### Adjusting the strain along [001] under uniaxial stress to set the minimum direct gap of YSc3Al2N6 (Cm)

For YSc3Al2N6 (Cm), we searched for the strain along [001] under uniaxial stress yielding a minimum direct gap of 0.725 eV within 0.004 eV, with each run calculated at the PBE level in VASP 6.6.1. Runs can be carried out only at -1.5, -1, -0.5 and 0 %, with no intermediate settings.

Starting at 0 %, we obtain 0.736 eV. With the first run placed at one end of the range of settings and its result too high, all remaining candidates lie on a single side. Among them, −1 % comes next, and it gives 0.680 eV.

Since the target falls between the values at −1 % and 0 %, we chose −0.5 %, which lies in between, and obtained 0.716 eV. The search ends without a setting inside the tolerance. The neighbouring settings −0.5 % and 0 % give results on either side of 0.725 eV, and of these, −0.5 % is the closer, with 0.716 eV. Linear interpolation between the two gives about −0.28 % for the target.

Each of the runs mentioned above appears in the table below, which preserves the order of execution.

```
strain (%)	minimum direct gap (eV)
0	0.736
-1	0.680
-0.5	0.716
```